**Screening films with (001) faces that contain oxygen for a given electron affinity**

The search covers 12 films with (001) faces that contain oxygen, with the goal of an electron affinity of 4.066 eV to within 0.200 eV. Candidates are calculated one by one with PBEsol as implemented in SIESTA. The crystal structures were relaxed beforehand with a different method, PBE.

From earlier calculations, the band gap is known for every candidate. The values are shown below.

```
candidate        crystal structure    film  band gap (eV)
PbSeO3(001)                 P2_1/m   6.4 Å          3.697
MgWO4(001)                    P2/c  10.0 Å          3.448
SiGeO4(001)                 P2_1/c   9.4 Å          2.472
Li2CO3(001)                   C2/c   5.8 Å          5.208
MgSiO3(001)                   Pnma   9.7 Å          3.298
In2MoO6(001)              P4_2/mnm   9.6 Å          1.241
SiO2(001)                 P4_2/mnm   8.1 Å          2.171
HfGeO4(001)                 I4_1/a   5.3 Å          3.162
Y2HfO5(001)                   Cmcm  10.9 Å          3.534
Al2Ga2SiO8(001)               C2/m  15.0 Å          1.551
HfSnO4(001)                 P2_1/c   5.4 Å          2.233
ZrHfO4(001)                   P2_1  15.9 Å          3.220
```

Among films with (001) faces that contain oxygen, a larger band gap has mostly gone with a smaller electron affinity in earlier results, and the search makes use of this.

1. The search begins with SiGeO4(001), and the calculation gives 4.561 eV.
2. Because the last result is too high, the search moves to a crystal with a larger band gap, namely HfGeO4(001) (3.162 eV). The result is 4.076 eV.

This crystal meets the target of 4.066 eV within the tolerance, and the search ends after two runs.